### The band gap across crystals of space group Imm2 that contain sulfur and the search for a chosen value

Calculations with GLLB-SC in GPAW are used to search 13 crystals of space group Imm2 that contain sulfur for one whose band gap comes to 1.34 eV, allowing a deviation of 0.09 eV, with one candidate calculated at a time. The crystal structures used in these calculations had previously been relaxed with PBEsol. The table below lists the candidates together with their mean atomic mass, which is already known.

```
candidate,mean atomic mass (u)
Cd5TeSe2S2,91
Zn2BeSeS2,47
ZnCd2S3,64
Zn5TeSe2S2,68
Zn2HgSeS2,79
ZnCd2SeS2,72
CaZn2SeS2,52
Zn3SeS2,57
Zn2CdSeS2,64
Cd2HgS3,87
CsTlP2S6,59
Cd3Se2S,88
Cd3Te2S,104
```

Previous results for crystals of space group Imm2 that contain sulfur suggest an opposing trend: where the mean atomic mass is higher, the band gap is mostly smaller, and the search draws on this.

The first candidate is Zn5TeSe2S2, and its band gap is calculated to be 1.74 eV. Because the value exceeds the target, Zn2HgSeS2 is tried next, since its mean atomic mass of 79 u is higher. It returns 1.42 eV. This is accordingly the crystal that the search set out to find.